Search over share of Cd replaced by Zn for CdO (zinc blende), target transverse speed of sound 1.85 km/s within 0.05 km/s, using MACE-MPA-0 in MACE. The settings are limited to 0, 25, 50, 75 and 100 %.

Run 1, at 100 %, gives 2.76 km/s. Too high at the first run, which used the outermost setting. The next run therefore uses 75 % and gives 2.39 km/s. The last two points, joined by a straight line, give about 39 %. Closest available is 50 %, giving 2.11 km/s. A straight line through the last two runs reaches the target near 27 %. The nearest available setting is 25 %, which gives 1.85 km/s. The target of 1.85 km/s is met within tolerance, so the search stops here.